This section concerns the biaxial strain in the (001) plane needed for the density of HfRh3 (Cu3Au type) to reach 14.075 g/cm³, within a tolerance of 0.020 g/cm³. I ran PBEsol calculations in VASP at successive settings. Calculations can be carried out only at the following settings: -3.6, -2.4, -1.2 and 0 %.

I began at −3.6 % and obtained 14.249 g/cm³. The value obtained so far was too high. Since stretching a crystal usually lowers its density, I chose −2.4 % as the next setting, which gave 14.084 g/cm³. This is close enough to 14.075 g/cm³ to fall within the tolerance, so no further runs were needed.